**Target uniaxial stress of CaCu2O2 (I4_1/amd): determination of the strain along [110] under uniaxial stress**

The strain along [110] under uniaxial stress is sought at which CaCu2O2 (I4_1/amd) has a uniaxial stress of 0.48 GPa within 0.10 GPa. Each run is an r2SCAN calculation in VASP 6.6.1. The choice of setting is restricted to -1.6, -0.8, +0.8 and +1.6 %.

Starting at -1.6 % gives -1.06 GPa.

With the value too low and given that more stretching needs more tensile stress, the next run uses +0.8 %. It gives 0.53 GPa.

The target 0.48 GPa is met within the tolerance, which ends the search after two runs.

Between the runs, interpolation gives 0.48 GPa at about +0.725 %.